Target: a mean nearest-neighbour distance of 1.940 Å for Ta2O5 (Cmmm), within 0.001 Å, set by biaxial strain in the (100) plane. Runs use PBE in Quantum ESPRESSO 7.5. Calculations are available only at -0.5, 0, +0.5 and +1 %.

The first run, at 0 %, gives 1.943 Å.

The current value is too high. It is known that stretching a crystal usually moves its atoms apart, so the search moves to -0.5 % and obtains 1.940 Å. The result is within the tolerance, so the search stops here, after two runs.